The aim here is a formation energy of -0.2660 eV/atom for ZrRe2 (P6_3/mmc), accurate to 0.0080 eV/atom, and the setting to vary is the share of Zr replaced by Ti. All runs use r2SCAN in VASP 6.6.1. It is worth stating the constraint explicitly: the only settings available for runs are 0, 25, 50, 75 and 100 %.

The first run, at 25 %, gives -0.3855 eV/atom. We are too low, but one run does not show which direction raises the value. A second run at 50 % gives -0.3447 eV/atom. A linear estimate from the last two runs puts the target at roughly 98 %. The nearest setting is 100 %, which gives -0.2699 eV/atom. The result is close enough to the target of -0.2660 eV/atom, and no further runs are needed.